This section records a search among 13 crystals of three elements for one with a mean nearest-neighbour distance of 2.427 Å, with a tolerance of 0.020 Å. Candidates are calculated one after another with BEEF-vdW using VASP 6.6.1.

Each candidate is listed below together with its mean atomic mass, which is already known.

| candidate | mean atomic mass (u) |
|---|---|
| HfWSi (Pnma) | 130.1 |
| NbPt2Mo5 (P-4m2) | 120.4 |
| Zr2Hf2O (P4/mmm) | 111.1 |
| Ca3GeO (Pm-3m) | 41.8 |
| NbPb2O4 (I4/mmm) | 81.6 |
| TiPdGe (half-Heusler) | 75.6 |
| Ni3PdB2 (Pm) | 50.7 |
| TiNbSi4 (F222) | 42.2 |
| Ga4FeIr3 (Im-3m) | 113.9 |
| PtIrSi2 (Pmc2_1) | 110.9 |
| MnFe2Pt5 (I4/mmm) | 142.8 |
| CuInS2 (P-4m2) | 60.6 |
| PtIrMo6 (Pm-3) | 120.4 |

The choice is guided by earlier results for crystals of three elements: within that group, those with a higher mean atomic mass mostly show a larger mean nearest-neighbour distance.

Beginning with Ni3PdB2, the result is 2.066 Å. The result is below the target, which points to a crystal with a higher mean atomic mass. NbPt2Mo5, whose mean atomic mass is 120.4 u, gives 2.593 Å. This is too high, so the next candidate has a lower mean atomic mass: NbPb2O4, with 81.6 u. It gives 2.174 Å. The last two results, taken on a straight line, point to a mean atomic mass of about 105.0 u. Of those still untried, PtIrSi2 (110.9 u) lies closest, and it gives 2.424 Å. The search therefore ends here, after four runs, with this crystal as the answer.